Aim: find among 8 crystals of space group F-43m that contain oxygen one whose density of states near the Fermi level is 0.54 states/eV per atom, within 0.01 states/eV per atom. Candidates are run one by one with PBEsol in Quantum ESPRESSO. Earlier calculations give the following values of mean nearest-neighbour distance for the candidates.

| candidate | mean nearest-neighbour distance (Å) |
|---|---|
| SrCaScReO6 | 2.1144 |
| SrCaZrVO6 | 2.0923 |
| KSrTaNbO6 | 2.1583 |
| KSrNbSbO6 | 2.1721 |
| BaPbSO6 | 1.8751 |
| SrMgZrVO6 | 2.0822 |
| KLaTiNbO6 | 2.1276 |
| KLaZrNbO6 | 2.1760 |

For crystals of space group F-43m that contain oxygen, earlier data show a lower density of states near the Fermi level mostly accompanying a larger mean nearest-neighbour distance. That trend informs which candidate comes next.

A first run on KSrTaNbO6 returns a density of states near the Fermi level of 0.17 states/eV per atom. As the result is below the target, the next candidate should have a smaller mean nearest-neighbour distance. SrMgZrVO6, at 2.0822 Å, comes out at 0.28 states/eV per atom. By a linear estimate the target sits at a mean nearest-neighbour distance of about 1.9023 Å, so the next candidate is BaPbSO6, with 1.8751 Å, the nearest of those left. Result: 1.27 states/eV per atom. No match found over three runs. The search rule, taken with the results to date, points to a mean nearest-neighbour distance between 1.8751 Å and 2.0822 Å for the crystal we are after. None of the candidates not yet tried lies in that interval. The closest was SrMgZrVO6, at 0.28 states/eV per atom.